This search looks among 15 crystals of space group Cm for a band gap of 1.7 eV, within 0.1 eV, calculating one candidate at a time with r2SCAN in VASP 6.6.1.

Each candidate's formation energy, known from earlier calculations, is given in the following table.

```
candidate,formation energy (eV/atom)
Y2ScAl8InN12,-1.5767
Al3GaInSb5,-0.2423
InB2Bi2As,0.4688
In4TeSe2S,-0.5072
Rb2Au2I5Cl,-0.9763
Al2SiGeO7,-2.8174
AlIn3O6,-2.0863
Al2InB3Sb6,0.2878
TaNb5As3P3,-0.9250
Si3Pb5C2,0.4679
GaB5Sb2As4,0.1346
Bi3AsTe5Se,-0.2053
Ag2SbPS6,-0.1670
Na4Se5S,-0.7759
Ge2Sb2Te4S,-0.0456
```

Earlier results for crystals of space group Cm show that those with a higher formation energy mostly have a smaller band gap, and this guides the choice.

Starting with Si3Pb5C2, the band gap comes out as 0.0 eV.

Too low. Next comes Na4Se5S, whose formation energy is lower at −0.7759 eV/atom, and it gives 0.9 eV.

From a linear estimate through the last two results, the target lies near a formation energy of −1.8815 eV/atom. The closest remaining candidate is AlIn3O6, at −2.0863 eV/atom, giving 1.7 eV.

The search is complete, since this crystal's result is within the tolerance.